### Finding the biaxial strain in the (100) plane that gives MgGeO3 (Cmcm) a desired volume per atom

The question addressed here is at which biaxial strain in the (100) plane the volume per atom of MgGeO3 (Cmcm) reaches 8.94 Å³, within 0.02 Å³, and it is answered by r2SCAN calculations in the unnamed code. Calculations are available only at -1, -0.5, 0, +0.5 and +1 %, so the answer can be given only in terms of these settings.

At 0 %, the initial run produces 9.10 Å³.

The value obtained so far is too high, and since stretching a crystal usually gives it more volume, the next run was placed at -1 %, which gave 8.94 Å³. With this value inside the tolerance, the search is complete, having taken two runs in total.